Search over strain along [001] under uniaxial stress for a wanted volume per atom of SnGeSiC (Pmn2_1)

For SnGeSiC (Pmn2_1), the strain along [001] under uniaxial stress was sought at which the volume per atom equals 17.830 Å³, within 0.010 Å³. The answer was obtained from PBEsol+D3(BJ) calculations in GPAW. Calculations are restricted to the settings -2, -1, 0, +1 and +2 %, and no others can be run.

First, a run at 0 % was made, giving 17.803 Å³. It is known that stretching a crystal usually gives it more volume. With the current value too low, the search was therefore moved to +2 %, where 17.910 Å³ was found. The results at 0 % and +2 % lie on either side of the target. A run at +1 %, in between, gave 17.862 Å³. The target of 17.830 Å³ could not be met within the tolerance. It falls between the results for 0 % and +1 %, two neighbouring settings, and of these 0 % is closer, with 17.803 Å³. Interpolating linearly between the two results places the target at about +0.5 %.